This search goes through 11 crystals of three elements to find one with a minimum direct gap of 2.171 eV, within 0.080 eV. Candidates are calculated one by one with revPBE+D3, using GPAW. Before these calculations, the structures had been relaxed with PBEsol, which is a different method.

The following table shows each candidate with its known mean atomic mass.

```
candidate  structure  mean atomic mass (u)
Zn2PI           P3m1                    72
Ga5InAs6        Pmm2                    76
Ga6As5P         P3m1                    69
Ge2SnO6           C2                    40
AlGa5As6        Pmm2                    69
Ga5BAs6         Pmm2                    67
Al2GaSb3        Imm2                    81
Al5InP6         P3m1                    36
Al4Sb3P         Pmm2                    63
Ga2AsP        Pmn2_1                    61
SnSiO4          P2_1                    35
```

The choice is guided by earlier results for crystals of three elements. In these, the crystals with a higher mean atomic mass mostly have a smaller minimum direct gap.

First, Al4Sb3P is calculated. The result is a minimum direct gap of 0.725 eV. To raise the result, we choose a lower mean atomic mass. The candidate Al5InP6 (36 u) gives 2.133 eV. The result lies within the tolerance around the target, which makes this crystal the answer to the search.